## Finding a crystal with a chosen density among crystals of three elements

We search 15 crystals of three elements for a density of 4.11 g/cm³, within 0.30 g/cm³, calculating one candidate at a time with optB86b-vdW in VASP 6.6.1.

For each candidate, the mean atomic mass is already known. Here it is:

| candidate | structure | mean atomic mass (u) |
|---|---|---|
| TaNb4P5 | C2/m | 70.7 |
| MgPbS2 | P3m1 | 73.9 |
| Al2PN | P3m1 | 24.7 |
| CoCuSn2 | P-3m1 | 90.0 |
| Pd3IrSi4 | Pm | 78.0 |
| Ti3TaSi8 | C222 | 45.8 |
| Pd3TeSe5 | P3m1 | 93.5 |
| HfTi3O8 | Cmmm | 37.5 |
| TaNbC2 | P4/mmm | 74.5 |
| ZnGeN2 | P-6m2 | 41.5 |
| Sc2AlN3 | P-3m1 | 26.5 |
| VWC2 | Pmm2 | 64.7 |
| CaCd3O4 | Pm-3m | 55.2 |
| Hf3Se2S4 | P-3m1 | 91.3 |
| Pb4TeSe3 | Pm-3m | 149.2 |

Here the mean atomic mass helps us. For crystals of three elements, earlier results show that a higher mean atomic mass mostly means a higher density, so we pick candidates accordingly.

Our first calculation, for TaNb4P5, gives a density of 7.16 g/cm³.

The result is above the target, so we go for a lower mean atomic mass. With Sc2AlN3, at 26.5 u, we get 4.25 g/cm³.

So this is the crystal we are looking for, and we stop after two runs.